**The maximum zone-centre phonon frequency without LO shift of ZrC (rock salt) as a function of pressure**

Calculations with PBE, run in CP2K, were set up to find the pressure at which the maximum zone-centre phonon frequency without LO shift of ZrC (rock salt) reached 438.8 cm⁻¹, give or take 3.0 cm⁻¹. Only a fixed set of settings was available for the simulations: 0, 5, 10 and 15 GPa.

The initial run was made at 0 GPa and gave 421.6 cm⁻¹. The first run had used the setting at one end of the range, and its value came out too low. That left only settings on one side, so the next run used 10 GPa, which gave 457.8 cm⁻¹. According to a linear estimate from the last two points, the target lay at about 4.8 GPa. The run at 5 GPa, the nearest setting, gave 440.5 cm⁻¹. This matched 438.8 cm⁻¹ closely enough, and the search was complete.